I looked for a crystal among 14 crystals that contain copper whose density is 13.61 g/cm³ to within 0.40 g/cm³, computing one at a time with PBEsol+D3(BJ) in GPAW. Candidates and their known mean atomic mass:

| candidate | mean atomic mass (u) |
|---|---|
| Al3Cu (Cu3Au type) | 36.1 |
| Cu2O (Pn-3m) | 47.7 |
| AlCu3 (Fm-3m) | 54.4 |
| Cu3Pt (Cu3Au type) | 96.4 |
| Al3Cu (P4/mmm) | 36.1 |
| CuO (Cccm) | 39.8 |
| Cu3Pd (Cu3Au type) | 74.3 |
| CuO (WC type) | 39.8 |
| AlCu3 (Cu3Au type) | 54.4 |
| Al3Cu2 (P-3m1) | 41.6 |
| YCu (CsCl type) | 76.2 |
| CuI (zinc blende) | 95.2 |
| CuO (P4/mmm) | 39.8 |
| CuAu (P4/mmm) | 130.3 |

For crystals that contain copper, previous calculations show mean atomic mass and density mostly rising together: a higher mean atomic mass, a higher density. The choice follows from that. The first candidate is CuAu, with a density of 15.56 g/cm³. Too high. A lower mean atomic mass should help, so Cu3Pt (96.4 u) comes next and yields 13.37 g/cm³. This crystal fits, so the search stops.